At which strain along [001] under uniaxial stress does the mean nearest-neighbour distance of Ti2Nb2CN3 (Cmmm) reach 2.1473 Å, within 0.0004 Å? Calculations with PET-OMat-S in UPET 0.3.1 answer this. For this question the available settings are -2.25, -1.5, -0.75 and 0 %, and the answer must be drawn from among them.

The first run, at 0 %, gives 2.1558 Å. It helps here to recall that stretching a crystal usually moves its atoms apart. The value obtained so far is too high, so the next run uses -0.75 %, on the side this indicates, and yields 2.1528 Å. A straight line through the last two points meets the target at about -2.12 %. The nearest available setting, -2.25 %, yields 2.1475 Å. This lies within the tolerance of the target, so the search ends after three runs.